Worked exercise: finding the share of Pb replaced by Sn that gives PbSe (rock salt) a chosen density

Problem: at which share of Pb replaced by Sn does the density of PbSe (rock salt) reach 8.473 g/cm³, within 0.100 g/cm³? We answer this with calculations using LDA in CP2K. Only the settings 0, 25, 50, 75 and 100 % are available for the calculations.

Start with a run at 0 %. This gives 8.782 g/cm³.
The first setting lies at the end of the range. Its value is too high. So the search continues on the one side that is left, with 50 %. This gives 7.647 g/cm³.
A straight line through the last two runs reaches the target at about 14 %. The nearest available setting is 25 %. It gives 8.229 g/cm³.
The settings 0 % and 25 % are neighbours. The target 8.473 g/cm³ lies between their results. Neither result is within the tolerance, however. The closer of the two is 25 %, with 8.229 g/cm³. A straight line between the two results reaches the target at about 14 %.